### How the biaxial strain in the (001) plane sets the density of Mg3Cu3As4 (P-43m)

To find the biaxial strain in the (001) plane for which the density of Mg3Cu3As4 (P-43m) equals 4.561 g/cm³ within 0.007 g/cm³, we run a series of PET-OMat-S calculations in UPET 0.3.1. The choice is restricted to the settings 0, +1, +2 and +3 %, since runs are possible at these values only.

Our first run is at 0 % and gives 4.614 g/cm³.
It is well established that stretching a crystal usually lowers its density. With the current value too high, the sensible next choice is +2 %, and it yields 4.542 g/cm³.
The target lies between the results at 0 % and +2 %, so we try +1 %, which lies between them. It gives 4.578 g/cm³.
Settings +1 % and +2 % are neighbours, and the target of 4.561 g/cm³ lies between their results. Both are outside the tolerance, so the search ends here without success. Of the two, +1 % is closer, at 4.578 g/cm³. Joining the two results with a straight line suggests the target would be reached at about +1.5 %.